The question to be answered is at which share of Br replaced by Cl the volume per atom of Mg2AsBr (R-3m) reaches 21.9 Å³, within 0.1 Å³. It is answered by calculations with PBE+D3 in SIESTA 5.4.2. Calculations can be carried out at the following settings only: 0, 25, 50, 75 and 100 %.

A starting value of 22.9 Å³ is obtained at 0 %. The value from the first run, made at a limiting setting, is too high. The search is thus confined to one side, and 25 % is tried next, giving 22.6 Å³. If the last two points are joined by a straight line, the target is met at roughly 83 %. At 75 %, the nearest setting that can be used, the result is 22.0 Å³. The required value, 21.9 Å³, is reproduced within the tolerance, and the search is concluded.

In the table that follows, the runs are reproduced in the sequence in which they were carried out.

| share replaced (%) | volume per atom (Å³) |
|---|---|
| 0 | 22.9 |
| 25 | 22.6 |
| 75 | 22.0 |